## Selecting from crystals of space group P4/mmm by volume per atom

Of 11 crystals of space group P4/mmm, one was sought with a volume per atom of 11.6 Å³, within 0.6 Å³. The volume per atom was calculated candidate by candidate, using PET-OMat-S in UPET 0.3.1.

Listed below is the mean atomic mass of each candidate, known in advance.

| candidate | mean atomic mass (u) |
|---|---|
| LaAl7N8 | 27.49 |
| InFe2Co | 71.36 |
| ScVCd2O6 | 41.67 |
| Al2Ni9Pd | 57.39 |
| SrZr2PbO6 | 57.33 |
| MnFe6Co | 56.12 |
| Ga3Co2Ir | 86.54 |
| Fe5Pd4Pt | 90.00 |
| CsKAu2 | 141.49 |
| MoTeO6 | 39.94 |
| PbSnS2 | 97.51 |

For crystals of space group P4/mmm, earlier results showed mean atomic mass and volume per atom rising together: where the mean atomic mass was higher, the volume per atom was mostly larger as well. The candidates were chosen accordingly. The search began with InFe2Co. Result: 13.6 Å³. Since the value was too high, the next candidate needed a lower mean atomic mass. Al2Ni9Pd, at 57.39 u, was run and gave 11.5 Å³. That matched the target of 11.6 Å³ within the tolerance, and the search among crystals stopped here.